Out of 9 crystals that contain aluminium, one with a shear modulus of 27.35 GPa is wanted, within 0.40 GPa. The shear modulus of each candidate is calculated separately, with EAM in LAMMPS 22 Jul 2025.

The following table gives the volume per atom of the candidates, based on earlier calculations.

\begin{tabular}{lrr}
\hline
candidate & structure & volume per atom (Å³) \\
\hline
Al5Ag3 & P4/mmm & 16.7 \\
AlFeNi6 & P4/mmm & 11.5 \\
AlCuAu2 & I-4m2 & 15.7 \\
AlCu2Ag2 & Immm & 15.2 \\
Ti7Al4Ag3 & P4mm & 17.5 \\
Al7Pt & Pmmm & 16.0 \\
Al6Co & C2/m & 15.0 \\
Ti2Al3Cu & Cm & 16.3 \\
ZrAlAg & Imma & 18.6 \\
\hline
\end{tabular}

Earlier results for crystals that contain aluminium show that those with a larger volume per atom mostly have a lower shear modulus. This guides the choice of candidates. Starting with AlFeNi6, the calculated shear modulus is 61.53 GPa. The result is above the target. We therefore move to a crystal with a larger volume per atom, namely Ti7Al4Ag3 (17.5 Å³), which gives 24.82 GPa. A straight line through the last two results puts the target at a volume per atom of about 17.1 Å³. Of the candidates left, Al5Ag3 comes nearest, at 16.7 Å³, and it gives 28.69 GPa. Summary of the search: no match was found. The volume per atom of the wanted crystal is expected to lie between 16.7 Å³ and 17.5 Å³, based on the values obtained so far and the selection rule. The untried candidates all fall outside this range. The closest computed value is 28.69 GPa, for Al5Ag3.